Question: at which strain along [0001] under uniaxial stress does the band gap of SiC (wurtzite) reach 3.29 eV, within 0.01 eV? Calculations with HSE06@PBE in GPAW answer it. Before these calculations, all structures had been relaxed with PBE. Runs are available only at -1, -0.5, 0, +0.5 and +1 %.

Run 1 at +1 % gives 3.16 eV. The first run used the setting at the end of the range, and its value was too low. Only settings on one side remain. The next run uses 0 % and gives 3.22 eV. The last two runs, joined by a straight line, point to about -1.17 %. The closest available setting is -1 %, which gives 3.29 eV. This meets the target of 3.29 eV. No further runs.